Target maximum zone-centre phonon frequency without LO shift among elemental crystals

Search over 11 elemental crystals for a maximum zone-centre phonon frequency without LO shift of 65.2 cm⁻¹ within 9.0 cm⁻¹. Method: r2SCAN in GPAW 26.7.0, one candidate per run.

Known mean nearest-neighbour distances of the candidates, from earlier calculations:

```
candidate  structure  mean nearest-neighbour distance (Å)
Ge              C2/m                                 2.44
Te            P3_221                                 2.83
Bi          I4_1/amd                                 3.27
Bi              R-3m                                 3.07
Tl               hcp                                 3.41
In          P6_3/mmc                                 3.28
Ir               hcp                                 2.72
Te            P3_121                                 2.82
Zr               hcp                                 3.19
S             P3_121                                 2.07
Ge          I4_1/amd                                 2.65
```

Guide: for elemental crystals, earlier results show a lower maximum zone-centre phonon frequency without LO shift mostly where the mean nearest-neighbour distance is larger.

Start with Te (P3_121): 140.9 cm⁻¹. To come down, the search turns to a larger mean nearest-neighbour distance: Bi (R-3m) (mean nearest-neighbour distance 3.07 Å) yields 113.3 cm⁻¹. The result is too high. Bi (I4_1/amd), with the larger mean nearest-neighbour distance of 3.27 Å, follows and gives 69.2 cm⁻¹. This is the crystal sought. The search took three runs.